### A crystal with a chosen longitudinal speed of sound among crystals of space group P3m1

Among 11 crystals of space group P3m1, we search for a longitudinal speed of sound of 5.57 km/s, with a tolerance of 0.09 km/s. The longitudinal speed of sound is calculated for one candidate after another, with PBE in VASP. For each candidate, the mean nearest-neighbour distance is already known from earlier calculations. The table shows these values.

```
candidate  mean nearest-neighbour distance (Å)
Al3As2P                                  2.431
AlWCN                                    1.968
Al2AsP                                   2.412
Ga2CO                                    1.991
AlNiCu2                                  2.505
Cd2HgSeS2                                2.606
ZnCdO2                                   2.064
ZnCdSeS                                  2.487
GaIn2As3                                 2.584
YAlO3                                    1.959
Zn2BeSeS2                                2.257
```

I used a trend from earlier results for crystals of space group P3m1. In these, a larger mean nearest-neighbour distance mostly comes with a lower longitudinal speed of sound.

For Zn2BeSeS2, the first candidate, we get 5.36 km/s. The result is below the target. The next candidate should have a smaller mean nearest-neighbour distance. We choose ZnCdO2, at 2.064 Å. It gives 4.81 km/s. With ZnCdO2, we got further from the target. This does not fit the rule of thumb. The mean nearest-neighbour distance is only part of the story. The search continues. Since the result is too low, we look for a smaller mean nearest-neighbour distance. YAlO3 has 1.959 Å. Its result is 5.52 km/s. This is within the tolerance of the target. So this is the crystal we were looking for.